This section reports on a search among 12 crystals of three elements for one with an elastic constant C11 of 67.7 GPa, with a tolerance of 10.0 GPa. Each candidate is calculated in turn with MACE-MPA-0 in MACE. The candidates and their mean nearest-neighbour distances, as known from earlier calculations, are summarised below.

```
candidate            mean nearest-neighbour distance (Å)
CoPdPt (P3m1)                                       2.62
ZnPbSe2 (R-3m)                                      2.81
LiCrRu2 (Heusler)                                   2.52
NiPdPt (P3m1)                                       2.62
V6PdSi (Pm-3)                                       2.40
Ti2ZnPt (P4/mmm)                                    2.74
InCuSn2 (P-6m2)                                     2.79
Hf3CN2 (I4/mmm)                                     2.25
In4AsP3 (R-3m)                                      2.76
WSiGe (P4mm)                                        2.62
In2Cu2O5 (P6_3/mmc)                                 2.03
Y3MgO (Pm-3m)                                       2.62
```

Among crystals of three elements, earlier results indicate that a larger mean nearest-neighbour distance mostly goes with a lower elastic constant C11. The selection of candidates is guided accordingly.

The search started from LiCrRu2, for which the calculated elastic constant C11 is 244.3 GPa. The last result is too high, so a crystal with a larger mean nearest-neighbour distance was taken next: ZnPbSe2, with a mean nearest-neighbour distance of 2.81 Å. It gave 70.2 GPa. This crystal meets the requirement, and the search is accordingly closed.